### Screening crystals that contain oxygen by minimum direct gap

The aim is to find, among 10 crystals that contain oxygen, one whose minimum direct gap is 4.4 eV within 0.2 eV. Candidates are done one at a time, with LDA in Quantum ESPRESSO. The crystal structures used here were relaxed beforehand with PBEsol.

The mean atomic mass of each candidate is already known:

```json
[
  {"candidate": "ScAlO3 (R32)", "mean atomic mass (u)": 24.0},
  {"candidate": "WO3 (P4/nmm)", "mean atomic mass (u)": 58.0},
  {"candidate": "WTeO6 (P4mm)", "mean atomic mass (u)": 50.9},
  {"candidate": "Al2O3 (R-3)", "mean atomic mass (u)": 20.4},
  {"candidate": "Si2N2O (Cmc2_1)", "mean atomic mass (u)": 20.0},
  {"candidate": "LiInMoO4 (Cm)", "mean atomic mass (u)": 40.2},
  {"candidate": "LiTaO3 (R3c)", "mean atomic mass (u)": 47.2},
  {"candidate": "K2SrSb2O7 (I4/mmm)", "mean atomic mass (u)": 43.4},
  {"candidate": "InAgO2 (R-3m)", "mean atomic mass (u)": 63.7},
  {"candidate": "Nb2O5 (Pmmn)", "mean atomic mass (u)": 38.0}
]
```

Among crystals that contain oxygen, those with a higher mean atomic mass mostly have a smaller minimum direct gap. Earlier results show this. The search uses it.

The search starts with InAgO2, whose minimum direct gap is 1.0 eV.

The result lies below the target. Next is Nb2O5, with a lower mean atomic mass of 38.0 u. It gives 2.8 eV.

This is below the target. A candidate with a lower mean atomic mass is needed, and ScAlO3 (24.0 u) is chosen. It gives 4.4 eV.

This crystal is the one sought. No further candidates need checking.